The aim here is to find the biaxial strain in the (110) plane at which the volume per atom of BaSrHf2O6 (P4/mmm) comes to 14.3 Å³, within 0.1 Å³. Each step is a PBEsol calculation run in VASP. Since calculations could be done at -1.6, -0.8, 0, +0.8 and +1.6 % only, the question must be answered among these values.

We begin at 0 % and obtain 14.0 Å³. +0.8 % is the next choice: the value is too low, and stretching a crystal usually gives it more volume. It yields 14.1 Å³. A linear estimate based on the last two results gives about +2.40 %. The closest setting available is +1.6 %, and there the result is 14.3 Å³. This lies within the tolerance, so 14.3 Å³ counts as reached after three runs in total.

The runs described above are listed below in the order in which they were carried out.

```
strain (%)  volume per atom (Å³)
0                           14.0
0.8                         14.1
1.6                         14.3
```